## Finding the biaxial strain in the (0001) plane at which GaIn4Sb2P3 (R3m) reaches a target strain normal to the plane

The question: at which biaxial strain in the (0001) plane does the strain normal to the plane of GaIn4Sb2P3 (R3m) reach 0.5 %, within 0.1 %? We answer it with PET-MAD-S 1.6 calculations in UPET 0.3.1. The available settings are -1.5, -0.75, +0.75 and +1.5 %. No other values can be run.

We start at +1.5 %. The result is −0.9 %. We try +0.75 % next, because the value is too low and a crystal that is stretched in a plane usually gets thinner across it. The run gives −0.4 %.

The last two runs define a straight line. It meets the target at roughly −0.60 %. At −0.75 %, the nearest setting, we get 0.5 %. Close enough. The search stops after three runs.

The table lists all runs described above, in the order they were made.

| strain (%) | normal strain (%) |
|---|---|
| 1.5 | −0.9 |
| 0.75 | −0.4 |
| −0.75 | 0.5 |